**Locating the biaxial strain in its plane at which GeSe2 (single layer) reaches a set mean nearest-neighbour distance**

We want the biaxial strain in its plane at which GeSe2 (single layer) has a mean nearest-neighbour distance of 2.578 Å, to within 0.002 Å. The runs use r2SCAN in VASP. The available settings are 0, +0.8, +1.6 and +3.2 %. There are no runs at any other setting.

Starting point: +3.2 %, which gives 2.598 Å. We know that stretching a crystal usually moves its atoms apart. With the current value too high, that points to +1.6 %, and the run there gives 2.578 Å. That is close enough to 2.578 Å, within the tolerance, so the search ends after two runs.